Calculations with SCAN in VASP 6.6.1 were run one candidate at a time to find which of 13 crystals that contain magnesium had a band gap of 2.449 eV, within 0.100 eV.

For each candidate, the formation energy was available from previous calculations. These values are listed here.

| candidate | structure | formation energy (eV/atom) |
|---|---|---|
| CaMgCo4S8 | F-43m | -0.86 |
| MgCd7Si4 | P-43m | 0.18 |
| SrMg2InGe | I4mm | -0.49 |
| MgCo2S4 | spinel | -0.86 |
| Mg4HfSiO8 | F-43m | -3.22 |
| Mg6Sb3As | R-3m | -0.36 |
| MgSe | zinc blende | -1.44 |
| LiMgAuSn | F-43m | -0.58 |
| MgCd3O4 | Amm2 | -1.58 |
| Mg2TeS | P3m1 | -1.26 |
| Mg2BeCd2HgS6 | Pm | -1.01 |
| Mg3SbAs | Cmme | -0.43 |
| MgSb2O6 | P-42_1m | -1.87 |

For crystals that contain magnesium, earlier results had shown that the formation energy and the band gap mostly moved in opposite directions, with a higher formation energy giving a smaller band gap. We relied on this when choosing.

We started with LiMgAuSn, which gave 0.000 eV. The result was below the target, and we moved to a lower formation energy with MgCd3O4 (-1.58 eV/atom), which gave 0.657 eV. Since the value was too low, the next candidate had a lower formation energy. This was Mg4HfSiO8, with a formation energy of -3.22 eV/atom, and it gave 5.183 eV. A straight line through the last two results put the target at a formation energy of about -2.23 eV/atom. Of the candidates left, MgSb2O6 came nearest, at -1.87 eV/atom, and it gave 0.674 eV. After four runs, the search was stopped. The results and the search rule placed the formation energy of the wanted crystal between -3.22 eV/atom and -1.87 eV/atom, and no remaining candidate had a value there. Of the crystals computed, MgSb2O6 came closest, with 0.674 eV against the target of 2.449 eV.